Objective: find the strain along [001] under uniaxial stress at which the transverse strain of HfC (rock salt) reaches 0.167 % within 0.030 %. Each run is a PET-MAD-S 1.6 calculation in UPET. Runs are available only at the following settings: -2, -1, +1 and +2 %.

The initial calculation at +1 % yields -0.132 %.

The current result is too low. It is known that a crystal that is stretched in one direction usually shrinks across it. Accordingly, -1 % is chosen next. Result: 0.159 %.

The search is terminated: the tolerance is satisfied after two runs.